### A target minimum direct gap among crystals that contain hydrogen

Calculations with WC in FLEUR are run on one candidate at a time to find which of 14 crystals that contain hydrogen has a minimum direct gap of 1.1 eV, within 0.2 eV. Structural relaxation was done in a separate, earlier step with PBE, and the values here were computed on the resulting structures.

The table below gives the mean atomic mass of each candidate, which was already known before the search began.

```
candidate        mean atomic mass (u)
SrGaSnH (P3m1)                   69.3
Ca2HN (P-3m1)                    23.8
MoSnH2O6 (R-3)                   31.3
CsRbH2 (R-3m)                    55.1
NaAlH4 (I4_1/a)                   9.0
Rb2HCl (P4/mbm)                  51.8
CaGaSnH (P3m1)                   57.4
SrGaSiH (P3m1)                   46.6
Tl2HCl (P4/mbm)                 111.3
KBH4 (F-43m)                      9.0
K2HCl (P4/mbm)                   28.7
RbKH2 (P4/mmm)                   31.6
Na2HCl (P4/mbm)                  20.6
SrH2 (fluorite)                  29.9
```

Earlier results for crystals that contain hydrogen show that those with a higher mean atomic mass mostly have a smaller minimum direct gap, and this guided the choice of candidates.

The search begins with MoSnH2O6, and the calculation gives 1.9 eV.

Since the value lies above the target, the search moves to a higher mean atomic mass and takes SrGaSiH (46.6 u), which yields 1.0 eV.

The target is met by SrGaSiH, with 1.0 eV. This took two runs in all.